Goal: a longitudinal speed of sound of 5.06 km/s, within 0.06 km/s, among 11 crystals that contain iridium. Method: HSE06 in the unnamed code, applied to one candidate after another.

Each candidate's mean atomic mass is known in advance, as follows:

\begin{tabular}{lr}
\hline
candidate & mean atomic mass (u) \\
\hline
NbAl5Ir2 (I4/mmm) & 76.53 \\
Al4CoNi2Ir (Pmmm) & 59.56 \\
InIrO4 (I4\_1md) & 61.84 \\
Ir3Ge (I4/mcm) & 162.32 \\
AlIrO4 (I4\_1md) & 47.20 \\
NbRhIr2 (P4/mmm) & 145.06 \\
Ta2Al3Ir (P6\_3/mmc) & 105.84 \\
IrPb (NiAs type) & 199.71 \\
LiIr2Si (Heusler) & 104.87 \\
Ta3Ir (Pm-3n) & 183.77 \\
Cu2Ir (CdI2 type) & 106.44 \\
\hline
\end{tabular}

We know something from earlier results. In crystals that contain iridium, the longitudinal speed of sound is mostly lower when the mean atomic mass is higher. The search uses this.

The first candidate is LiIr2Si. Its longitudinal speed of sound comes out as 5.62 km/s.

The last result is too high. So the next candidate has a higher mean atomic mass: NbRhIr2, at 145.06 u. It gives 6.12 km/s.

The result for NbRhIr2 moved away from the target, against the rule of thumb. So the mean atomic mass is not all that counts. The search continues. We are above the target. We pick a crystal with a higher mean atomic mass. That is IrPb, with 199.71 u, and it gives 3.70 km/s.

Drawing a straight line through the last two results gives about 169.00 u for the mean atomic mass. Of those left, Ir3Ge (162.32 u) is nearest: 5.14 km/s.

We are above the target. We pick a crystal with a higher mean atomic mass. That is Ta3Ir, with 183.77 u, and it gives 5.04 km/s.

This crystal is the one sought. The search took five runs.